## Search over biaxial strain in the (001) plane for a specified density of states near the Fermi level of ScTaMo2 (P2/m)

At what biaxial strain in the (001) plane does ScTaMo2 (P2/m) have a density of states near the Fermi level of 1.015 states/eV per atom, within 0.006 states/eV per atom? This is determined by calculation, using LDA in FLEUR. Structural relaxation was carried out separately, with PBE, prior to these calculations. Calculations can only be run at the following settings: -2, -1, 0, +1 and +2 %.

We began at 0 %, which gives 0.982 states/eV per atom. The result falls short of the target, but one run cannot show the trend. A second run at +2 % gives 1.045 states/eV per atom. A straight line through the last two runs suggests +1.0 %. The nearest setting that can be used is +1 %, giving 1.014 states/eV per atom. That lies within tolerance, and no further runs are needed.